Target: an in-plane stress of 1.92 GPa for Si5Sn (I-4m2), give or take 0.50 GPa. The setting to find is the biaxial strain in the (001) plane. Calculations are done with LDA in CP2K. The available settings are -3, -1.5, +1.5 and +3 %. There are no runs at any other setting.

We start at −3 %. That gives −5.14 GPa.
Current value: too low. The physics says that more stretching needs more tensile stress, so the next setting is −1.5 %, and it yields −2.45 GPa.
On a straight line through the last two results, the target sits at about +0.9 %. At +1.5 %, the nearest setting, we get 2.20 GPa.
+1.5 % gives 2.20 GPa, which meets the target of 1.92 GPa. That took three runs.